Goal: among 15 crystals that contain tin, one with a density of 7.4 g/cm³, within 0.2 g/cm³. Candidates run one by one with PBE in the unnamed plane-wave code.

The candidates, with mean atomic mass as already known:

```
candidate      structure  mean atomic mass (u)
Ge3Sn               P2/m                  84.1
SrCaSn2O6          I-42m                  46.1
ZrSnPb2O6           Pmm2                  72.0
InCuSnO4          Pmc2_1                  51.6
Si2Ge3Sn3           P3m1                  78.8
ZnSi2SnO7             C2                  32.0
Sn2Pb2Se3S        I4/mmm                 115.1
Si5GeSn2              Cm                  56.3
SrSn2PbO6           Pmm2                  62.8
Si3Sn2C3            P3m1                  44.7
Al4Si2GeSnO14         Cm                  26.3
Ag5PdSn2            Pmm2                 110.4
PdPtSnBi           P-6m2                 157.3
Sr3CaHg2Sn2        P-4m2                 117.7
SiGe3Sn2N8          R-3m                  42.5
```

The choice is guided by earlier results for crystals that contain tin: where the mean atomic mass is higher, the density is mostly higher.

Start with SrCaSn2O6. Its density is 5.7 g/cm³.

The value lies below the target, and a candidate with a higher mean atomic mass is taken: ZrSnPb2O6 (72.0 u), which gives 8.2 g/cm³.

By a straight line through the last two points, the target lies near 63.7 u in mean atomic mass. SrSn2PbO6 (62.8 u) is nearest and gives 7.4 g/cm³.

7.4 g/cm³ for SrSn2PbO6 meets the target of 7.4 g/cm³, after three runs.